Among 11 crystals that contain selenium, the aim was to find one with a band gap of 1.55 eV within 0.06 eV. The band gap was calculated for one candidate at a time with PBEsol in VASP. Previously calculated values of the formation energy for the candidates are summarised below.

| candidate | formation energy (eV/atom) |
|---|---|
| Zn3Se2S (Cmc2_1) | -0.7083 |
| GeSnTeSe (Amm2) | -0.2396 |
| Mg2ZnCd3Se6 (P2/m) | -0.6937 |
| Cd3Hg3Te3Se2S (Cm) | -0.2809 |
| MgHg2Se3 (C2) | -0.4943 |
| PdTeSe (P3m1) | -0.3563 |
| SiSe2 (I-42d) | -0.4055 |
| Cd3PbTe2Se2 (Cm) | -0.3814 |
| InGeSbSe4 (I-4m2) | -0.2473 |
| Pb5Te2Se2S (R3m) | -0.4659 |
| CdPb3Se2S2 (R3m) | -0.5229 |

The choice was guided by earlier results for crystals that contain selenium, in which a higher formation energy mostly went with a smaller band gap.

For InGeSbSe4, the first crystal calculated, the result was 0.00 eV. The next candidate, CdPb3Se2S2, was chosen for its lower formation energy of -0.5229 eV/atom, because the previous value was too low. It gave 0.40 eV. The result was too low, so a crystal with a lower formation energy was chosen next: Zn3Se2S, with a formation energy of -0.7083 eV/atom. It gave 1.56 eV. This matched the target of 1.55 eV within the tolerance, so this crystal was the one being looked for.